The question is which of 14 crystals that contain palladium has a volume per atom within 0.06 Å³ of 11.70 Å³. MEAM calculations in LAMMPS are done for one candidate at a time.

Known values of mean atomic mass for each candidate are given in the table.

```json
[
  {"candidate": "Co5Pd3", "structure": "Amm2", "mean atomic mass (u)": 76.7},
  {"candidate": "Ni5Pd2", "structure": "C2/m", "mean atomic mass (u)": 72.3},
  {"candidate": "Co4Pd3", "structure": "C2/m", "mean atomic mass (u)": 79.3},
  {"candidate": "Ni2Pd", "structure": "Immm", "mean atomic mass (u)": 74.6},
  {"candidate": "Co4Pd", "structure": "Cmcm", "mean atomic mass (u)": 68.4},
  {"candidate": "Ni5Pd", "structure": "C2/m", "mean atomic mass (u)": 66.6},
  {"candidate": "Cu5Pd", "structure": "C2/m", "mean atomic mass (u)": 70.7},
  {"candidate": "AlPd8", "structure": "I4/mmm", "mean atomic mass (u)": 97.6},
  {"candidate": "Co5Pd3", "structure": "Pm", "mean atomic mass (u)": 76.7},
  {"candidate": "FePd", "structure": "CsCl type", "mean atomic mass (u)": 81.1},
  {"candidate": "Ni3Pd", "structure": "Pmmm", "mean atomic mass (u)": 70.6},
  {"candidate": "Co5Pd", "structure": "P4/mmm", "mean atomic mass (u)": 66.8},
  {"candidate": "Fe3Pd", "structure": "Cu3Au type", "mean atomic mass (u)": 68.5},
  {"candidate": "Cu3Pd", "structure": "Cu3Au type", "mean atomic mass (u)": 74.3}
]
```

The choice was guided by earlier results for crystals that contain palladium, in which a higher mean atomic mass mostly comes with a larger volume per atom. The search begins with Co4Pd, which gives 11.90 Å³. Too high a value calls for a lower mean atomic mass. The next candidate, Ni5Pd with 66.6 u, gives 11.70 Å³. The result matches the target of 11.70 Å³, so this is the crystal sought. The search took two runs.